The target is a lattice parameter a of 3.4818 Å for ScTaO4 (P-4m2), with a tolerance of 0.0010 Å. The pressure is varied, and each setting is calculated with PBE in CP2K 2026.2. Only the values 0, 1.5, 3 and 4.5 GPa can be sampled in the calculations.

The starting point is 0 GPa. It gives 3.5008 Å. The value is too high at this point. We moved to 1.5 GPa, since pressure usually shortens the lattice parameters. The new value is 3.4939 Å. From a straight line through the last two points, the target lies at about 4.1 GPa. The run at 4.5 GPa gives 3.4812 Å. This value is close enough to the target. The search is complete after three runs.

Below is the full list of runs, in the order in which they were made.

```
pressure (GPa)   a (Å)
0               3.5008
1.5             3.4939
4.5             3.4812
```